Here we search 9 crystals that contain zirconium for an effective electron mass of 0.584 mₑ. The tolerance is 0.020 mₑ. We calculate one candidate after the other with LDA in GPAW. The geometry of each crystal was relaxed earlier, using PBE.

First, the band gap of every candidate. Earlier calculations give these values:

| candidate | structure | band gap (eV) |
|---|---|---|
| ZrSi2GeSn2N8 | Pm | 1.278 |
| Ba4ZrHf2TiO12 | I4mm | 2.553 |
| ZrSiGeN4 | Pm | 1.734 |
| Ba2ZrTiO6 | Fm-3m | 2.211 |
| ZrHfO4 | P4/mmm | 3.086 |
| Zr2Si2GeSnN8 | Pm | 1.732 |
| ZrSeS | I2_12_12_1 | 1.654 |
| Mg2ZrSiO6 | R3 | 4.557 |
| ZrSiC2 | R3m | 0.940 |

Among crystals that contain zirconium, a larger band gap mostly goes with a larger effective electron mass, according to earlier results. That helps us pick the next candidate.

We begin with ZrSi2GeSn2N8 and get 0.300 mₑ.

Too low. The next candidate should have a larger band gap. We choose Ba4ZrHf2TiO12, whose band gap is 2.553 eV, and get 0.700 mₑ.

A straight line through the last two results puts the target at a band gap of about 2.183 eV. Of the crystals left, Ba2ZrTiO6 comes nearest, at 2.211 eV. It gives 0.598 mₑ.

That is close enough to 0.584 mₑ. This crystal is the one we wanted.